### Band gap of V2ZnO6 (C2/m) as a function of pressure

For V2ZnO6 (C2/m), I searched for the pressure that gives a band gap of 2.12 eV, within 0.02 eV. The runs used PBEsol in GPAW. At the moment the only settings I can compute are 0, 2, 4, 6 and 8 GPa.

Starting at 0 GPa, I got 2.18 eV.

Since the first run already used a setting at the end of the range, there was nowhere to go but back. Its value had been too high. I moved to 2 GPa. That run gives 2.09 eV.

No setting meets the tolerance. 0 GPa and 2 GPa are neighbours, and the target of 2.12 eV falls between their results. Both miss it by too much. The nearest is 2 GPa at 2.09 eV. Interpolating linearly, the target would be reached near 1.3 GPa.